### Setting the biaxial strain in the (0001) plane for a given density of SiPbC2 (P3m1)

The question is at which biaxial strain in the (0001) plane the density of SiPbC2 (P3m1) reaches 7.60 g/cm³, within 0.02 g/cm³. It is answered by PET-OMat-S calculations in UPET. Runs can be performed at the following settings only: -3, -2, -1 and 0 %.

At 0 %, a value of 7.49 g/cm³ is found in the first run. Because stretching a crystal usually lowers its density, a value that is too low indicates on which side the next setting should lie. The setting -1 % was taken and yielded 7.61 g/cm³.

Since the tolerance is satisfied, the search stops at this point, after two runs. By interpolation between runs, the exact value of 7.60 g/cm³ corresponds to about -0.92 %.